Matching a target bulk modulus within crystals of four elements

Using PET-OMAD-S in UPET, the bulk modulus was computed candidate by candidate to find, among 8 crystals of four elements, one at 44 GPa within 5 GPa. Earlier calculations had provided the formation energy for every candidate, as summarised in the following table.

```
candidate   structure  formation energy (eV/atom)
Cs2GeCS         P-6m2                        0.27
Al4GaSb4As         Cm                       -0.16
AlInHgSe4         I-4                       -0.55
TiNbAlC         P-6m2                       -0.69
Nb3V3GaGe          R3                       -0.24
AlIn2Bi2P       I-4m2                        0.03
ZrNb2Mo3N6       P3m1                       -0.93
ZnCdTeSe         P3m1                       -0.43
```

Candidates were chosen according to earlier findings for crystals of four elements, in which a higher formation energy mostly accompanied a lower bulk modulus.

The calculation for Cs2GeCS, the first candidate, yielded 32 GPa. To raise the result, we selected Al4GaSb4As, whose formation energy of -0.16 eV/atom was lower, and obtained 53 GPa. A straight line through the last two results placed the target at a formation energy of about 0.02 eV/atom. Of the remaining candidates, AlIn2Bi2P came closest, with 0.03 eV/atom, and gave 44 GPa. The search among crystals ended here, as this candidate matched the target within the tolerance.